At which pressure does Y4MgScOs2 (R-3m) reach a lattice parameter c of 24.44 Å, within 0.02 Å? This is determined by calculations with PBE in VASP 6.6.1. The data set contains runs at 0, 1.5, 3 and 4.5 GPa and at no other settings.

The first run, at 0 GPa, gives 24.74 Å. Value so far: too high. Physically, pressure usually shortens the lattice parameters. The search therefore moves to 1.5 GPa, with the result 24.59 Å. Fitting a straight line to the last two results puts the target near 3.0 GPa. The run at 3 GPa, the closest available setting, gives 24.44 Å. This value meets the target within the tolerance, and the search is finished after three runs.